The goal is a lattice parameter a of 3.578 Å for La (P6_3/mmc), give or take 0.004 Å. The question is what pressure gets there. We use PBEsol calculations in the unnamed plane-wave code to find out. Runs were possible at a fixed set of settings only. These were 0, 0.5, 1, 1.5 and 2 GPa.

A first calculation at 1 GPa gives 3.616 Å.
The search tries 1.5 GPa next and gets 3.596 Å. The reason for this choice is simple. The value was too high, and pressure usually shortens the lattice parameters.
Draw a straight line through the last two points. It reaches the target near 1.95 GPa. At 2 GPa, the nearest option, the result is 3.578 Å.
This is close enough to the target of 3.578 Å. The search stops after three runs.